### Finding the right bulk modulus among crystals that contain zirconium

Among 14 crystals that contain zirconium, one was sought with a bulk modulus of 138.68 GPa, within 7.00 GPa. The PET-OMAD-S calculations, run in UPET, took one candidate at a time. Earlier calculations had already given the formation energy of each candidate, as listed below.

```
candidate          formation energy (eV/atom)
ZrTiMo2Si8 (Pm)                       -0.4852
ZrHf3Ta2N6 (C2)                       -1.7196
ZrTa2N3 (P-3m1)                       -1.3999
ZrHf3Al2C2 (P3m1)                     -0.7264
Zr4Al2CN (P-3m1)                      -0.9682
Zr4CN3 (Pm-3m)                        -1.7501
Zr3Ta2C5 (R-3m)                       -0.9022
ZrTiSi2 (P-6m2)                       -0.7055
Zr3SnC4 (P-43m)                        0.0950
ZrSiCN (P4/mmm)                       -0.4627
ZrTa4C5 (Immm)                        -0.7666
ZrNbB4 (P6/mmm)                       -0.9461
Zr3Hf2C5 (R-3m)                       -0.9637
ZrTa3Si4 (Pmm2)                       -0.3938
```

The choice of candidates drew on a pattern seen earlier in crystals that contain zirconium: where the formation energy was higher, the bulk modulus was mostly lower. The first candidate was ZrNbB4, with a bulk modulus of 227.53 GPa. Too high, and the search moved to a higher formation energy, choosing ZrTa3Si4 (-0.3938 eV/atom), which gave 163.91 GPa. With the result too high, the next pick was Zr3SnC4, whose formation energy was higher at 0.0950 eV/atom. It gave 142.84 GPa. That was close enough to 138.68 GPa, so this crystal was the one the search had been looking for. It took three runs.